Here we look for a crystal with an elastic constant C11 of 38.90 GPa, within 4.00 GPa, among 10 crystals of space group P3m1. One candidate at a time is calculated with CHGNet 0.3.0 using the chgnet package. The table below collects the volume per atom for all candidates, known from earlier calculations.

```
candidate  volume per atom (Å³)
MgCuO2                   11.866
InAlN2                   13.268
Si2Sn                    25.233
MgZn2O3                  12.370
Si2C                     12.626
Ga2BAs3                  19.909
Al2BAs3                  19.847
Ga3SbAs2                 25.712
MgCo2O3                  12.265
MgCdCo4O6                12.992
```

Earlier results for crystals of space group P3m1 show that those with a larger volume per atom mostly have a lower elastic constant C11. We can use this to guide the choice.

Starting with MgCo2O3, the calculation yields 137.56 GPa. That is too high, so next is a crystal with a larger volume per atom: Al2BAs3, at 19.847 Å³. It gives 74.79 GPa. From the last two results, a linear estimate points to a volume per atom of roughly 24.182 Å³. We try Si2Sn, whose volume per atom of 25.233 Å³ is nearest, and obtain 93.38 GPa. Contrary to expectation, Si2Sn moved the result away from the target. The volume per atom alone does not decide the outcome, and the search goes on. Because the result is too high, we choose Ga3SbAs2, whose volume per atom of 25.712 Å³ is larger. Its result is 40.05 GPa. Here we have found the crystal we wanted, after four runs.